Which of 17 crystals of space group Cmc2_1 has a minimum direct gap of 3.8 eV, within 0.1 eV? The minimum direct gap is calculated for one candidate at a time with PBEsol in VASP. For each candidate, the volume per atom has already been calculated. These values are as follows.

<table>
<tr><th>candidate</th><th>volume per atom (Å³)</th></tr>
<tr><td>Li2GeO3</td><td>10.622</td></tr>
<tr><td>Ba2InSbS5</td><td>26.036</td></tr>
<tr><td>ScIn2N3</td><td>15.038</td></tr>
<tr><td>Ba2CdAs2</td><td>31.855</td></tr>
<tr><td>LiSi2N3</td><td>9.733</td></tr>
<tr><td>Li2PbO3</td><td>12.481</td></tr>
<tr><td>Ge2As2O</td><td>20.954</td></tr>
<tr><td>Ti2SN2</td><td>17.652</td></tr>
<tr><td>Ca2Nb2O7</td><td>12.866</td></tr>
<tr><td>La2ZrTiO7</td><td>13.525</td></tr>
<tr><td>Ag5SbS4</td><td>19.965</td></tr>
<tr><td>Mg2CdSeS2</td><td>24.334</td></tr>
<tr><td>BaCa2P2</td><td>28.410</td></tr>
<tr><td>Ag5AsS4</td><td>19.616</td></tr>
<tr><td>Cs2Te3</td><td>42.594</td></tr>
<tr><td>Ag5BiS4</td><td>20.132</td></tr>
<tr><td>Ag5PS4</td><td>19.390</td></tr>
</table>

Previous calculations on crystals of space group Cmc2_1 show that a smaller minimum direct gap is mostly found together with a larger volume per atom. The next candidate is chosen with this in mind. For the first candidate, Ge2As2O, the minimum direct gap comes out as 0.8 eV. The last value being too low, LiSi2N3 follows, with a smaller volume per atom of 9.733 Å³. It returns 5.5 eV. On a linear estimate from the last two results, a volume per atom of roughly 13.792 Å³ is required. The nearest remaining candidate is La2ZrTiO7, at 13.525 Å³, which yields 3.1 eV. The straight line through the two most recent results reaches the target near a volume per atom of 12.419 Å³. Li2PbO3, with 12.481 Å³, is the closest candidate left. Its result is 1.1 eV. For Li2PbO3, the result departs from the target despite the trend, which indicates that factors other than volume per atom play a part. The search goes on. Being too low, the last result points to a smaller volume per atom. Li2GeO3, with 10.622 Å³, is calculated next and gives 3.8 eV. With this result inside the tolerance, the crystal is identified and the search stops.